This search looks for the pressure at which the mean nearest-neighbour distance of Ti3C2 (P6_3/mmc) comes to 2.093 Å, within 0.001 Å. Each run uses GFN1-xTB in tblite 0.8.0. Only the values 0, 2, 4, 6 and 8 GPa can be sampled in the calculations.

The starting point is 0 GPa. It gives 2.104 Å.

The last value was too high. It is known that pressure usually brings the atoms closer together. This points to 2 GPa as the next setting. The run gave 2.098 Å.

A straight line through the last two runs reaches the target at about 3.7 GPa. The nearest available setting is 4 GPa, which gives 2.093 Å.

The value is within the tolerance. No further runs are needed. The search took three runs.

The runs are collected in the table that follows, in the order they were carried out.

| pressure (GPa) | mean nearest-neighbour distance (Å) |
|---|---|
| 0 | 2.104 |
| 2 | 2.098 |
| 4 | 2.093 |